Among 11 crystals of space group P3m1, one with a mean nearest-neighbour distance of 2.4898 Å, within 0.0100 Å, was sought by calculating candidates in sequence with GPAW and r2SCAN+D3(BJ).

The following table gives the known mean atomic mass for every candidate.

```
candidate,mean atomic mass (u)
AlGa2P2N,40
ScInTe3,109
CdHgTeS,118
Mo2TeS3,69
Al3AsP2,36
MoSeS,69
W2TeSe3,122
GaInTe2,110
NbRe3Se3S5,87
TiWTe2S2,92
GaIn2Se2S2,74
```

Earlier results show a tendency among crystals of space group P3m1: a higher mean atomic mass mostly goes with a larger mean nearest-neighbour distance. This served as a guide for the choice.

1. A first calculation for ScInTe3 gave 2.7998 Å.
2. As the result was above the target, the next candidate needed a lower mean atomic mass. MoSeS, with 69 u, gave 2.4446 Å.
3. From the last two results, a linear estimate pointed to a mean atomic mass of about 74 u. Among the remaining candidates, GaIn2Se2S2 was closest, with 74 u, and its result was 2.4861 Å.

With this result inside the tolerance, this crystal is the one sought, found after three runs.